The aim is to find which of 12 point defects in crystals that contain oxygen has a defect formation energy of 3.6 eV, to within 0.5 eV. The defect formation energy is calculated for one candidate at a time with PBEsol in GPAW.

The candidates and their outward shift of the neighbours, as obtained in earlier calculations, are tabulated below.

```
candidate  crystal structure                                               defect  mean outward shift of neighbours (Å)
In2CdO4               spinel                         In vacancy, cell of 27 atoms                                 0.241
Si2GeO6                   C2                  Si-on-Ge antisite, cell of 36 atoms                                −0.121
SnPbO3                   R3c                  Pb-on-Sn antisite, cell of 30 atoms                                 0.076
Ti3GeO8                   Cm            O vacancy (site 4 of 8), cell of 35 atoms                                 0.058
MgZn2O3                   R3           Mg vacancy (site 1 of 2), cell of 23 atoms                                 0.202
Sr2HfTiO6               I4/m                         Hf vacancy, cell of 39 atoms                                 0.054
SiGeO4                P2_1/c  O vacancy (next to 2 Ge and 1 Si), cell of 35 atoms                                −0.017
La2O3                  P-3m1            O vacancy (6-fold site), cell of 29 atoms                                 0.070
MgZn3O4                 P3m1           Zn vacancy (site 3 of 3), cell of 31 atoms                                 0.158
MgFe2O4             I4_1/amd                  Mg-on-Fe antisite, cell of 28 atoms                                 0.055
AlInO2              P6_3/mmc                         In vacancy, cell of 31 atoms                                 0.005
Bi2SeO2               I4/mmm                         Bi vacancy, cell of 24 atoms                                 0.152
```

Previous results show a tendency, within point defects in crystals that contain oxygen, for a larger outward shift of the neighbours to go with a higher defect formation energy. This informs the order in which candidates are examined.

1. First to be calculated is the Mg vacancy in MgZn2O3, with a defect formation energy of 8.2 eV.
2. Since the result is above the target, the Bi vacancy in Bi2SeO2 is chosen next for its smaller outward shift of the neighbours of 0.152 Å. Its result is 4.4 eV.
3. This is too high, so a crystal with a smaller outward shift of the neighbours comes next: the Pb-on-Sn antisite in SnPbO3, whose outward shift of the neighbours is 0.076 Å. It gives 2.7 eV.

No crystal meeting the requirement was identified. The results gathered so far, together with the selection rule, indicate an outward shift of the neighbours in the range 0.076 Å to 0.152 Å. There is no untried candidate in that range. Of the crystals examined, the Bi vacancy in Bi2SeO2 came nearest, at 4.4 eV.